# Screening crystals of space group C2/m for a given formation energy

Among 13 crystals of space group C2/m, one with a formation energy of −0.6832 eV/atom within 0.0900 eV/atom is sought. Each candidate is calculated separately using SevenNet-l3i5 in SevenNet 0.13.0. Earlier calculations provide the mean nearest-neighbour distance for all candidates, as listed below.

<table>
<tr><th>candidate</th><th>mean nearest-neighbour distance (Å)</th></tr>
<tr><td>HfGe3O8</td><td>1.9315</td></tr>
<tr><td>Ti3CN2</td><td>2.1307</td></tr>
<tr><td>Mg2Zn3O5</td><td>2.1301</td></tr>
<tr><td>ZnPb5Se2S4</td><td>2.7109</td></tr>
<tr><td>Ti2WMoC4</td><td>2.1692</td></tr>
<tr><td>InCuO</td><td>2.0149</td></tr>
<tr><td>RuGe</td><td>2.5368</td></tr>
<tr><td>Li2Al3AgO6</td><td>2.0013</td></tr>
<tr><td>LaInCu2O4</td><td>1.9505</td></tr>
<tr><td>GdAlO3</td><td>1.9902</td></tr>
<tr><td>Cu2PdPt</td><td>2.6504</td></tr>
<tr><td>HfTi3S2O6</td><td>2.0279</td></tr>
<tr><td>Nb2S5</td><td>2.3360</td></tr>
</table>

Earlier results for crystals of space group C2/m show that those with a larger mean nearest-neighbour distance mostly have a higher formation energy. This was used to guide the choice.

For the first candidate, HfGe3O8, the result is −2.0369 eV/atom. The value is below the target, and Nb2S5, with a larger mean nearest-neighbour distance of 2.3360 Å, is tried next. It gives −0.6499 eV/atom. This crystal is therefore the one that was looked for.